Using PBE+D3(BJ) in VASP, we go through 11 crystals that contain sulfur one at a time, looking for an elastic constant C11 of 188.2 GPa within 5.0 GPa.

For reference, these are the volumes per atom of the candidates from earlier calculations.

```
candidate         volume per atom (Å³)
WMoS2O2 (P-6m2)                   14.3
ZrS2 (CdI2 type)                  21.8
In2SeS (R3m)                      27.7
TiTeS (P6_3mc)                    22.3
TiS2 (CdI2 type)                  17.9
HfS2 (CdI2 type)                  21.5
SnSeS (P3m1)                      24.0
In4SeS3 (P3m1)                    27.1
ZrS2 (P6_3mc)                     22.1
TaWSe3S (P3m1)                    19.9
TaS2 (CdI2 type)                  18.5
```

Earlier results give a guide for crystals that contain sulfur: when the volume per atom is larger, the elastic constant C11 is mostly lower.

We begin with ZrS2 (P6_3mc), which gives 134.9 GPa.

Below the target, so we choose TaWSe3S, whose volume per atom of 19.9 Å³ is smaller, and obtain 185.1 GPa.

That matches 188.2 GPa within the tolerance, so this crystal is our answer.